Worked example: which biaxial strain in its plane yields the wanted mean nearest-neighbour distance for WSeS (single layer)

Exercise: find the biaxial strain in its plane for which the mean nearest-neighbour distance of WSeS (single layer) equals 2.458 Å to within 0.001 Å. We use CHGNet 0.3.0, as implemented in the chgnet package. The allowed settings are -1.6, -0.8, 0, +0.8 and +1.6 %, and no others.

At 0 %, the calculation gives 2.465 Å.

The value so far is too high. We know that stretching a crystal usually moves its atoms apart. This tells us which side to search. The next setting is -0.8 %, and it gives 2.461 Å.

From the last two points, a straight line predicts the target at roughly -1.40 %. We choose -1.6 %, which is closest. The result is 2.458 Å.

The value matches the target within the tolerance. The search is complete after three runs.

The table that follows repeats each run described above. The runs are given in the order in which they were made.

| strain (%) | mean nearest-neighbour distance (Å) |
|---|---|
| 0 | 2.465 |
| -0.8 | 2.461 |
| -1.6 | 2.458 |